### Finding the thickness of a film with (11-20) faces that gives CoPdO2 (R-3m) a chosen density of states near the Fermi level

At which thickness of a film with (11-20) faces does the density of states near the Fermi level of CoPdO2 (R-3m) reach 0.604 states/eV per atom, to within 0.020 states/eV per atom? Calculations with PBE in CP2K answer this. Crystal structures were relaxed with LDA before these calculations. No setting other than 4.2, 5.6, 7 and 8.4 Å can be run.

Starting at 8.4 Å, the value comes out at 0.463 states/eV per atom.

Since the first run sat at the edge of the available settings and its value was too low, the remaining settings all lie on one side. Of these, 5.6 Å is tried next and gives 0.617 states/eV per atom.

This lies close enough to the target of 0.604 states/eV per atom, and the search stops after two runs.